Using VASP and LAK, we look for the strain along [11-20] under uniaxial stress at which the calculated minimum direct gap of WS2 (P6_3/mmc) equals 2.06 eV, allowing a deviation of 0.01 eV. The crystal structures used here had been relaxed beforehand with r2SCAN+D3(BJ). You are limited to the settings -2.25, -1.5, -0.75 and 0 %, and no runs can be made at values in between.

We begin with a run at −0.75 %, which gives 2.01 eV. The result falls short of the target. To find out which way to move, we need a second run, at −2.25 %, and this one gives 2.10 eV.

A linear estimate from the last two runs puts the target at roughly −1.58 %. The nearest setting available is −1.5 %, which gives 2.06 eV. The result is within the accepted tolerance, so we can stop.